The question is at which pressure the maximum zone-centre phonon frequency without LO shift of MgAg (CsCl type) reaches 259.25 cm⁻¹. A tolerance of 4.00 cm⁻¹ is allowed. Calculations with PET-MAD-S 1.6 in UPET answer it. The available settings are 0, 5, 10 and 15 GPa. No others can be used.

First run: at 0 GPa, the value is 205.72 cm⁻¹. An extreme setting was tried first. The value there is too low. Only one direction is left open. Setting 5 GPa is run next. It yields 235.84 cm⁻¹. The linear estimate from the last two runs is about 8.9 GPa. We run the nearest setting, 10 GPa. The result is 259.74 cm⁻¹. This is within the tolerance. The search ends.

Below is the complete list of runs, in the order in which they were done.

<table>
<tr><th>pressure (GPa)</th><th>max. phonon at Γ, no LO shift (cm⁻¹)</th></tr>
<tr><td>0</td><td>205.72</td></tr>
<tr><td>5</td><td>235.84</td></tr>
<tr><td>10</td><td>259.74</td></tr>
</table>